Runs with r2SCAN in the unnamed code are used to find the strain along [001] under uniaxial stress that brings the minimum optical phonon frequency of Co2SiGe (P2_1) to 118.48 cm⁻¹, within 0.40 cm⁻¹. Calculations are available only at -1.2, 0, +1.2 and +2.4 %.

The first run, at -1.2 %, gives 123.14 cm⁻¹. At the first setting, which lies at one end of those available, the value is too high. It follows that the next candidate is +1.2 %. This run gives 118.57 cm⁻¹. That lies close enough to the target of 118.48 cm⁻¹, and the search stops here.